**Identifying a crystal with the required ionisation energy among films that contain gallium**

Calculations with rSCAN in GPAW are carried out on 13 films that contain gallium, one at a time, to find one with an ionisation energy of 5.227 eV, within 0.050 eV. The atomic positions and cell parameters were fixed at the result of a preceding relaxation with PBEsol.

The table below lists the previously calculated band gap for each of the candidates.

```
candidate         crystal structure                     film  band gap (eV)
AlGa2As3(100)                  Imm2                   10.1 Å          1.044
GaInO3(0001)                    R-3                   18.8 Å          2.319
GaInCu2O4(10-10)              P-3m1                   13.6 Å          0.605
AlGa2AsP2(11-20)               P3m1                    3.9 Å          2.164
GaCuSe2(110)                  I-42d                    4.0 Å          2.108
YGa2InN4(010)                     –   12 Å, Y at the surface          0.925
GaInS3(010)                      Cc                   13.3 Å          1.922
GaP(11-20)                 wurtzite                    5.7 Å          1.331
GaInN2(010)                       –  12 Å, In at the surface          0.840
GaInP2(11-20)                   R3m                    8.0 Å          1.583
Al2GaAsP2(010)                 Imm2                   17.6 Å          1.256
Sc2GaInO6(10-10)              P-3m1                   11.7 Å          2.480
GaAlN2(11-20)                  R-3m                    8.8 Å          0.741
```

In earlier results for films that contain gallium, those with a larger band gap have mostly shown a higher ionisation energy. The search makes use of this relation when selecting candidates.

1. For Al2GaAsP2(010), the first crystal considered, the calculation gives 5.617 eV.
2. This is too high, so a crystal with a smaller band gap is chosen next: YGa2InN4(010), with a band gap of 0.925 eV. It gives 3.130 eV.
3. This is too low, so a crystal with a larger band gap is chosen next: AlGa2As3(100), with a band gap of 1.044 eV. It gives 5.391 eV.

The search ends without a match. Based on the results so far and the rule that guided the search, the wanted crystal should have a band gap between 0.925 eV and 1.044 eV, but none of the remaining candidates falls in that interval. After three runs, the closest result was that of AlGa2As3(100), at 5.391 eV.